## Screening crystals of space group P-6m2 for a target elastic constant C33

One by one, 10 crystals of space group P-6m2 can be calculated with r2SCAN+rVV10 in VASP 6.6.1. The question is which of them has an elastic constant C33 of 210 GPa, within 7 GPa.

From earlier calculations, the mean nearest-neighbour distance of each candidate is already known:

```
candidate  mean nearest-neighbour distance (Å)
AlN                                     1.8060
W3MoTe8                                 2.7258
GaP                                     2.2454
BN                                      1.4445
Ag3Pd                                   2.8288
SiSnC2                                  1.9446
BAs                                     1.9440
W3MoS8                                  2.4075
Au3Pd                                   2.8399
W3MoO8                                  2.0390
```

A pattern from earlier results for crystals of space group P-6m2 helps here: those whose mean nearest-neighbour distance is larger mostly have an elastic constant C33 that is higher. First up is SiSnC2, which gives 28 GPa. The value falls short, which calls for a larger mean nearest-neighbour distance. Next comes Au3Pd, with 2.8399 Å, and it yields 224 GPa. A linear estimate from the last two results points to a mean nearest-neighbour distance near 2.7759 Å. The closest remaining candidate is W3MoTe8, with 2.7258 Å, and its result is 44 GPa. A straight line through the last two results puts the target at a mean nearest-neighbour distance of about 2.8310 Å. Of the crystals left, Ag3Pd comes nearest, at 2.8288 Å, and gives 210 GPa. This is the crystal the search was looking for, found after four runs.